Finding the share of Si replaced by Ge that gives Pd3PtSi4 (Cmc2_1) the wanted lattice parameter c

Goal: the share of Si replaced by Ge that brings the lattice parameter c of Pd3PtSi4 (Cmc2_1) to 5.7625 Å, within 0.0080 Å. Each run is a calculation with r2SCAN in VASP 6.6.1. The calculations can be set up at 0, 25, 50, 87.5 and 100 %, and at no other settings.

I start at 87.5 %, which gives 5.7424 Å.

The value is too low, but one point does not show the direction. I try 50 % next, which gives 5.6664 Å.

A linear estimate from the last two points puts the target near 97 %. I run at 100 %, the closest setting, and get 5.7613 Å.

This lies within the tolerance of the target, so the search ends here.

For reference, here are all of these runs in the order they were carried out.

```
share replaced (%)   c (Å)
87.5                5.7424
50                  5.6664
100                 5.7613
```